Our task is to find, among 8 films with (11-20) faces, a crystal with a surface energy of 0.331 J/m², within 0.050 J/m². Each candidate gets its own PET-MAD-S 1.6 calculation in UPET. Here is the mean nearest-neighbour distance for each candidate, taken from earlier calculations.

| candidate | crystal structure | film | mean nearest-neighbour distance (Å) |
|---|---|---|---|
| CdSnBiSb(11-20) | R3m | 7.0 Å | 2.831 |
| LiMoO2(11-20) | R-3m | 8.3 Å | 2.008 |
| VSiC2(11-20) | P3m1 | 4.7 Å | 1.835 |
| LiNbO3(11-20) | R3c | 10.3 Å | 1.873 |
| GaAlP2(11-20) | R3m | 5.8 Å | 2.331 |
| GaInBiAs(11-20) | R3m | 8.9 Å | 2.565 |
| HgCdTe2(11-20) | P3m1 | 9.2 Å | 2.788 |
| Al3Ga2As2P3(11-20) | R3m | 5.9 Å | 2.364 |

Earlier results for films with (11-20) faces show that those with a larger mean nearest-neighbour distance mostly have a lower surface energy. We use that to pick which candidate to try. First up is Al3Ga2As2P3(11-20). It comes out at 0.915 J/m². That lands too high. We choose GaInBiAs(11-20), which has a larger mean nearest-neighbour distance of 2.565 Å, and get 0.452 J/m². The result is above the target, so we go for a larger mean nearest-neighbour distance. With HgCdTe2(11-20), at 2.788 Å, we get 0.206 J/m². Look at what the three runs give us. Together with the search rule, they say the crystal we want has a mean nearest-neighbour distance between 2.565 Å and 2.788 Å, with 0.331 J/m² as the aim. No candidate we have not tried yet lands in that range, so the search stops here. The nearest value belongs to GaInBiAs(11-20), at 0.452 J/m².